Using r2SCAN in VASP 6.6.1, I calculated the mean nearest-neighbour distance for one candidate at a time, to find which of 13 crystals that contain vanadium reaches 2.65 Å within 0.03 Å.

The known values of mean atomic mass for the candidates are these:

```
candidate         structure  mean atomic mass (u)
V2PC               P6_3/mmc                 36.22
V3Te4                P6_3/m                 94.75
Ca2VInO6             P4/mmm                 34.19
TaVO5                  Pmm2                 44.56
V2MnGaCo4              I4mm                 57.78
ZrTaV2Si8              C222                 49.89
V2O5                 I4/mmm                 25.98
Ti3VAl2C2              P3m1                 34.07
Ta3Nb2VN3                Cm                 91.29
V3Ga                  Pm-3n                 55.64
BaVO3      cubic perovskite                 47.25
V2SiAs2S2             P-6m2                 49.13
V12AlSn3               Pmmm                 62.15
```

For crystals that contain vanadium, earlier results indicate that the mean nearest-neighbour distance is mostly larger where the mean atomic mass is higher. The choice of candidates followed this. I began with V2PC, whose mean nearest-neighbour distance came out as 2.15 Å. To bring the value up, the next crystal needed a higher mean atomic mass. I took V12AlSn3, with 62.15 u, and the result was 2.48 Å. As the value was too low, I moved to Ta3Nb2VN3, whose mean atomic mass of 91.29 u is higher. It gave 2.10 Å. The result for Ta3Nb2VN3 moved away from the target, against the rule of thumb, so the mean atomic mass is evidently not all that counts. I continued the search nonetheless. To bring the value up, the next crystal needed a higher mean atomic mass. I took V3Te4, with 94.75 u, and the result was 2.66 Å. This is the crystal I was looking for, so the search ends here.